This part of the report searches for the biaxial strain in the (0001) plane that gives HfSiO4 (R-3m) a mean nearest-neighbour distance of 1.6870 Å, within 0.0005 Å, based on calculations with PET-MAD-S 1.6 in UPET 0.3.1. Only the settings -1.5, -0.75, 0, +0.75 and +1.5 % were available for the runs.

The search begins at 0 %, where the result is 1.6923 Å. Physics gives a clear hint here: stretching a crystal usually moves its atoms apart. With the value too high, the next setting to try was -1.5 %, and it produced 1.6869 Å. This meets the target of 1.6870 Å within the tolerance, which brought the search to an end. If one interpolates between the runs, the value of exactly 1.6870 Å would lie at about -1.472 %.